Which of 8 crystals that contain nitrogen has an effective electron mass of 0.874 mₑ, to within 0.030 mₑ? The effective electron mass is calculated for one candidate after another with OFR2 in VASP.

Listed here is band gap for the candidates, as found in earlier calculations.

```
candidate  structure  band gap (eV)
Sc2C3N6         C2/m            1.8
ZnCN2           R-3m            2.0
Ga3BP2N2       P-4m2            0.3
YScC3N6           Cm            2.1
Y2C3N6          C2/m            2.4
Mg3BN3        P4/mmm            0.3
B2PN          Pmn2_1            0.5
Ti2N2O        Cmc2_1            2.2
```

Among crystals that contain nitrogen, a larger band gap has mostly gone with a larger effective electron mass in earlier results, and the choice here follows this.

The search begins with Mg3BN3, which gives 0.252 mₑ. Too low. Next is Ti2N2O, whose band gap of 2.2 eV is larger, with a result of 0.938 mₑ. Joining the last two results by a straight line gives a band gap of about 2.0 eV. ZnCN2, with 2.0 eV, is nearest among those left and yields 0.699 mₑ. Next, YScC3N6 is chosen, since its band gap of 2.1 eV lies nearest to the 2.1 eV given by a straight line through the last two results. It gives 0.883 mₑ. Here the result is within the tolerance around the target 0.874 mₑ, so this is the crystal sought.